We wanted to find the biaxial strain in the (0001) plane at which the minimum direct gap of Se (P3_121) came to 1.30 eV, within 0.01 eV, and answered this with r2SCAN+D3(BJ) calculations in the unnamed code. Calculations were limited to the settings 0, +1, +2 and +3 %.

A first run was made at +3 %. It gave 1.57 eV. With the first run at the end of the available range and its result too high, every remaining candidate lay on one side. We took +2 % next and obtained 1.49 eV. The linear estimate from the last two runs was about -0.4 %. The closest setting available was 0 %, and it gave 1.30 eV. This fell within the tolerance, so the search was complete after three runs.